Among 12 crystals that contain cobalt, a crystal with a shear modulus of 32.2 GPa ± 3.0 GPa is sought. Candidates are calculated one after another using UPET at the PET-OMat-S level. Earlier calculations provide the volume per atom for every candidate, as shown below.

```
candidate	structure	volume per atom (Å³)
La2In8Co	P4/mmm	25.3
Sc4FeCo3Rh4	P2/m	15.2
FeCoNi2	Pmmm	11.0
CoPt2IrSi8	R3m	15.3
Mn4FeCo3	P4/mmm	11.4
CoPtSi	half-Heusler	14.0
Co3Pd3Sb2	P4mm	14.8
CoRh	P4/nmm	12.6
MnCo6O8	Fm-3m	10.4
HfCoPdSi2	Cmme	14.6
FeCo2NiB4	Amm2	7.9
MnFe2Co3	P4/mmm	11.0
```

Among crystals that contain cobalt, a larger volume per atom has mostly been found together with a lower shear modulus in earlier results, and the search is guided accordingly.

Starting with CoPtSi, a value of 65.2 GPa was obtained.

As the last result is too high, CoPt2IrSi8, with a larger volume per atom (15.3 Å³), was calculated next and gave 30.5 GPa.

This is within the tolerance of the target, so this crystal is the one sought, and the search was ended after two runs.